At which pressure does the mean nearest-neighbour distance of K3NaCr2O8 (P-3m1) come to 1.9104 Å, within 0.0020 Å? Calculations with r2SCAN in VASP are used to answer this. Only the settings 0, 1.5, 3, 4.5 and 6 GPa were available for the runs.

At 4.5 GPa, the first run yields 1.8916 Å.

It is known that pressure usually brings the atoms closer together. With the current value too low, this points to 1.5 GPa, and the result there is 1.9106 Å. That result lies close enough to 1.9104 Å, so no further run is needed.